Calculations with PBE in the unnamed code are used to find the pressure at which Zr2HfTiO8 (P-4m2) has a minimum direct gap of 2.346 eV, within 0.004 eV. The workflow accepts 0, 4, 8 and 16 GPa as settings and no others.

A first calculation at 0 GPa gives 2.319 eV. Only settings on one side of the first run remain, since that run sat at the end of the range and fell below the target. Running 8 GPa gives 2.360 eV. The linear estimate from the last two runs is about 5.3 GPa. The run at 4 GPa, the closest available setting, gives 2.339 eV. Between 4 GPa and 8 GPa the result passes the target of 2.346 eV, but both values stay outside the tolerance and no further setting is available. The best result is 2.339 eV, at 4 GPa. A straight line through the two results reaches the target at about 5.3 GPa.